### Tuning the mean nearest-neighbour distance of Pt2SnTe3SeS2 (single layer) by strain along a shortest lattice vector under uniaxial stress

This study addressed the strain along a shortest lattice vector under uniaxial stress required for a mean nearest-neighbour distance of 2.5405 Å in Pt2SnTe3SeS2 (single layer), within 0.0007 Å. The mean nearest-neighbour distance was calculated with PBEsol using CP2K 2026.2. Only the settings -2.4, -1.2, 0, +1.2 and +2.4 % were available for the calculations.

The search began at +1.2 %, which gave 2.5366 Å. It is known that stretching a crystal usually moves its atoms apart. As the current value was too low, +2.4 % was tried next and yielded 2.5401 Å. This met the target of 2.5405 Å within the tolerance, completing the search after two runs.